### Finding the biaxial strain in the (001) plane at which Si (diamond) reaches a chosen minimum direct gap

For Si (diamond), the question is what biaxial strain in the (001) plane gives a minimum direct gap of 2.698 eV, within 0.007 eV. Runs at different settings were calculated in GPAW with r2SCAN. It should be kept in mind that runs are possible only at -2.4, -1.6, -0.8 and 0 %.

Starting at 0 %, the calculated value is 2.745 eV.

Since the first result was too high and it came from the setting at the very end of the range, the search had to move in the only direction left. This led to -1.6 %, which gave 2.648 eV.

A straight line through the last two runs reaches the target at about -0.78 %. The nearest setting available is -0.8 %, which gives 2.697 eV.

This result is close enough to the target of 2.698 eV, and the search stops after three runs.

Below, the runs are shown together in one table, in the same order as they were carried out.

| strain (%) | minimum direct gap (eV) |
|---|---|
| 0 | 2.745 |
| -1.6 | 2.648 |
| -0.8 | 2.697 |